Band gap of crystals that contain oxygen: selection of a candidate

This section searches 14 crystals that contain oxygen for a band gap of 2.991 eV, with a tolerance of 0.200 eV. The band gap of each candidate is computed in turn with Quantum ESPRESSO at the revPBE level. Each candidate is listed below with its known mean atomic mass.

```json
[
  {"candidate": "Ba2TaAlO6", "structure": "P4/mmm", "mean atomic mass (u)": 58},
  {"candidate": "Ba2TiNbO6", "structure": "Fm-3m", "mean atomic mass (u)": 51},
  {"candidate": "SiO2", "structure": "P2_13", "mean atomic mass (u)": 20},
  {"candidate": "Ba2HfTiO6", "structure": "Fm-3m", "mean atomic mass (u)": 60},
  {"candidate": "SiO2", "structure": "P3_221", "mean atomic mass (u)": 20},
  {"candidate": "SnO2", "structure": "rutile", "mean atomic mass (u)": 50},
  {"candidate": "SiGeO4", "structure": "I-4", "mean atomic mass (u)": 27},
  {"candidate": "Al2GaInO6", "structure": "R3", "mean atomic mass (u)": 33},
  {"candidate": "ZrO2", "structure": "P4_2/nmc", "mean atomic mass (u)": 41},
  {"candidate": "HgGeO3", "structure": "R-3c", "mean atomic mass (u)": 64},
  {"candidate": "GeO2", "structure": "P3_221", "mean atomic mass (u)": 35},
  {"candidate": "SiO2", "structure": "P6_222", "mean atomic mass (u)": 20},
  {"candidate": "ZnO", "structure": "rock salt", "mean atomic mass (u)": 41},
  {"candidate": "Ba2ZnMoO6", "structure": "Fm-3m", "mean atomic mass (u)": 53}
]
```

The choice was guided by earlier results for crystals that contain oxygen, in which a higher mean atomic mass mostly comes with a smaller band gap. Starting with SnO2, the calculated band gap is 0.639 eV. The value is under the target. Next is Al2GaInO6, whose mean atomic mass is lower, at 33 u. The result is 2.964 eV. The target is met by Al2GaInO6, with a value of 2.964 eV.